## Which of the crystals of space group Cmmm has the wanted maximum atomic spin moment?

The goal here is to find, among 8 crystals of space group Cmmm, a crystal with a maximum atomic spin moment of 0.5 μB, within 0.1 μB. Each candidate is calculated separately with BLYP in SIESTA. The crystal structures were relaxed beforehand with PBE, a different method from the one used for these calculations.

For each candidate we already have the density of states near the Fermi level from previous calculations:

| candidate | DOS within 0.2 eV of the Fermi level (states/eV per atom) |
|---|---|
| NbRuO4 | 0.603 |
| HfVO4 | 0.467 |
| TiVO4 | 0.495 |
| Ni3Cu | 1.279 |
| CrCuF4 | 0.315 |
| Ni5Pt | 1.613 |
| TaVO4 | 0.504 |
| VWO4 | 0.442 |

Among crystals of space group Cmmm, earlier results suggest that the maximum atomic spin moment is mostly smaller when the density of states near the Fermi level is higher. The search makes use of this trend.

1. A first calculation for VWO4 gives 1.6 μB.
2. Since the result is above the target, we look for a higher density of states near the Fermi level. Ni3Cu, at 1.279 states/eV per atom, gives 0.6 μB.

With a result this close to 0.5 μB, this crystal is the answer, found after two runs.